### Search over share of I replaced by Br for a set band gap of BiSbI6 (single layer)

BiSbI6 (single layer): which share of I replaced by Br gives a band gap of 2.395 eV, to within 0.010 eV? Calculations with PBE in GPAW should answer this. We are restricted to 0, 16.7, 50, 83.3 and 100 %. Any other setting cannot be run.

Run 1, at 16.7 %, gives 2.332 eV. Since the value is too low and one run cannot show the trend, a run at 0 % follows. It gives 2.317 eV. Drawing a straight line through the last two points puts the target near 87 %. The closest setting on offer is 83.3 %. Result: 2.478 eV. The last two runs, joined by a straight line, meet the target at roughly 40 %. Using 50 %, the nearest available, gives 2.401 eV. That meets the target of 2.395 eV within tolerance. No further runs needed.